Among 8 crystals that contain lead, which one has a band gap of 0.6 eV, to within 0.1 eV? Candidates are calculated one after the other with PBE+D3(BJ) in ABINIT 10.8.3. Prior to these calculations, all structures were relaxed with PBEsol. The following table lists the candidates and their known mean atomic mass.

```
candidate     structure  mean atomic mass (u)
SiPbC2              R3m                  64.8
Li8PbO6             R-3                  23.9
Si2PbN4              Cc                  45.6
Cs2SnPbI6          P4/m                 135.3
Cs2SnPbI4Br2       Pmmm                 125.9
Si5PbN8              Pm                  32.8
K2SnPbO3             C2                  64.6
Cs2SnPbBr6       P4/mmm                 107.1
```

Previous calculations on crystals that contain lead show a tendency for the band gap to be smaller when the mean atomic mass is higher. This tendency informs the choice of the next candidate.

1. The first calculation is carried out for Si2PbN4 and yields a band gap of 0.9 eV.
2. Since the result exceeds the target, the next candidate should have a higher mean atomic mass. K2SnPbO3, at 64.6 u, is selected and yields 1.3 eV.
3. The result for K2SnPbO3 moved away from the target, contrary to the rule of thumb, which shows that the mean atomic mass is not the only factor. The search continues. Since the result exceeds the target, the next candidate should have a higher mean atomic mass. Cs2SnPbBr6, at 107.1 u, is selected and yields 0.8 eV.
4. On a linear estimate from the last two results, the target corresponds to a mean atomic mass of about 124.1 u. The candidate nearest to this is Cs2SnPbI4Br2, at 125.9 u, and the calculation gives 0.5 eV.

This is the crystal that was sought, and the search concludes here.